For In2SbN (R3m), we vary the strain along [11-20] under uniaxial stress until the volume per atom matches 24.73 Å³ to within 0.01 Å³, calculated with PET-OMat-S in UPET. No setting other than -1.5, -0.75, 0, +0.75 and +1.5 % can be sampled.

At -0.75 %, the initial calculation yields 24.61 Å³. The value obtained so far is too low. It is known that stretching a crystal usually gives it more volume, so the search moves to 0 % and obtains 24.66 Å³.

Drawing a straight line through the last two results points to about +1.05 %. The run at +0.75 %, closest to this, gives 24.69 Å³. The last two results, joined by a straight line, meet the target at roughly +1.75 %. At +1.5 %, the nearest setting, the calculation yields 24.73 Å³. This lies within the tolerance, and the search ends after four runs.